Which of 17 crystals that contain aluminium has a formation energy of -0.841 eV/atom, within 0.060 eV/atom? Formation energy is calculated one candidate at a time with PBEsol in VASP 6.6.1. Mean atomic mass is known for all candidates and listed here:

| candidate | structure | mean atomic mass (u) |
|---|---|---|
| Y2ScAl2N5 | R3m | 35 |
| Sc6AlInN8 | Cm | 33 |
| Al3Pb | Cu3Au type | 72 |
| AlIn3 | Cu3Au type | 93 |
| Al2In2BAs5 | R3m | 67 |
| V2AlC | R-3m | 35 |
| Al2GaInN4 | P1 | 37 |
| Al2Ga2SbAs3 | P3m1 | 67 |
| Al5Sb3AsP | R3m | 61 |
| Mn4Al5Ni | P4/mmm | 41 |
| Al5In2N7 | I-4m2 | 33 |
| Hf2AlC | Imm2 | 99 |
| AlInSbAs | P3m1 | 85 |
| Ti6AlInC2 | Pmma | 45 |
| Al3As3N8 | Pm | 30 |
| Al3Ga2InN6 | P1 | 35 |
| Al4Mo | Immm | 41 |

For crystals that contain aluminium, earlier results link a higher mean atomic mass mostly to a higher formation energy, which guides the next choice. Start with Al5In2N7. Its formation energy is -1.029 eV/atom. That is too low, so the next candidate has a higher mean atomic mass: Mn4Al5Ni, with 41 u. It gives -0.333 eV/atom. The result is too high, so Y2ScAl2N5 follows, its mean atomic mass lower at 35 u. Result -1.385 eV/atom. Linear estimate from the last two results: mean atomic mass about 38 u. Closest remaining is Al2GaInN4, at 37 u, giving -0.873 eV/atom. This crystal meets the target of -0.841 eV/atom within tolerance. Search ends.